The aim was to find the biaxial strain in the (001) plane at which the in-plane stress of TaAlO4 (C2/m) came to 3.17 GPa, within 0.60 GPa. The runs used PET-MAD-S 1.6+D3(BJ) in UPET 0.3.1. Only a fixed set of settings was available for the simulations: -1.5, -0.75, +0.75 and +1.5 %.

Starting at +1.5 %, the calculation returned 5.74 GPa. The value so far was too high. Since more stretching needs more tensile stress, the next run used +0.75 %, which gave 2.97 GPa. This settled it: +0.75 % gave 2.97 GPa, meeting the target of 3.17 GPa after two runs.